The question is at which biaxial strain in the (10-10) plane the volume per atom of AlGaIn2O6 (R3) reaches 11.07 Å³, within 0.03 Å³, and PBEsol calculations in the unnamed plane-wave code are used to find it. We can run the calculation at 0, +1.5, +3 and +4.5 % and at no other setting.

At 0 %, the first result is 10.87 Å³.

The value so far is too low, and since stretching a crystal usually gives it more volume, the next setting to try is +1.5 %, which gives 11.06 Å³.

That falls within the tolerance, so no further runs are needed.